## Identification of a crystal with a specified mean nearest-neighbour distance among crystals of 5 elements

The task was to find which of 15 crystals of 5 elements has a mean nearest-neighbour distance of 1.97 Å, within 0.02 Å. The mean nearest-neighbour distance was calculated for one candidate at a time with r2SCAN in VASP.

Known values of the mean atomic mass for the candidates are tabulated below.

| candidate | structure | mean atomic mass (u) |
|---|---|---|
| SrNiWPbO6 | F-43m | 63 |
| AlIn5Sb4AsN | Pm | 98 |
| SrZrTiPbO6 | Pmm2 | 53 |
| CaNbFePbO6 | F-43m | 49 |
| Li4Cd2GeSnS8 | Pm | 44 |
| Sc6AlGa2InN10 | Amm2 | 35 |
| AlGaCu2Se2S2 | C2 | 56 |
| Al7Ga2InSb6As4 | Pm | 74 |
| LaScTaNbO8 | I-4 | 49 |
| HfGa4Si2GeO14 | Cm | 37 |
| Zn2Cd2TeSeS2 | Amm2 | 78 |
| Na2HgSnSe3S | Cm | 79 |
| NaHfTiBiO6 | F-43m | 55 |
| Ni2PdPtSi3Ge | Pm | 72 |
| ZnAl2In2CdO8 | Imm2 | 42 |

Previous results for crystals of 5 elements had shown that a higher mean atomic mass was mostly accompanied by a larger mean nearest-neighbour distance, and the next pick was based on this.

1. The initial candidate, SrZrTiPbO6, yielded a mean nearest-neighbour distance of 2.06 Å.
2. With the result too high, the search moved to a lower mean atomic mass: LaScTaNbO8 (49 u), which gave 1.96 Å.

The requirement was met, and no further crystals were examined.